The task is to find the biaxial strain in the (001) plane at which SnO2 (rutile) has a volume per atom of 11.971 Å³, to within 0.010 Å³. The answer is sought through rigid-ion Morse calculations in LAMMPS 22 Jul 2025. The settings open to calculation are restricted to -1.5, -1, -0.5 and 0 %.

Starting at −1.5 %, one obtains 11.725 Å³. It is known that stretching a crystal usually gives it more volume. With the current value too low, the appropriate next setting is therefore −0.5 %, giving 11.885 Å³. The straight line through the two most recent results meets the target at about +0.04 %. The nearest possible setting is 0 %, and it gives 11.966 Å³. With 11.966 Å³ at 0 %, the result is within tolerance, and the search ends after three runs.

All runs are summarised in the table below, in chronological order.

| strain (%) | volume per atom (Å³) |
|---|---|
| −1.5 | 11.725 |
| −0.5 | 11.885 |
| 0 | 11.966 |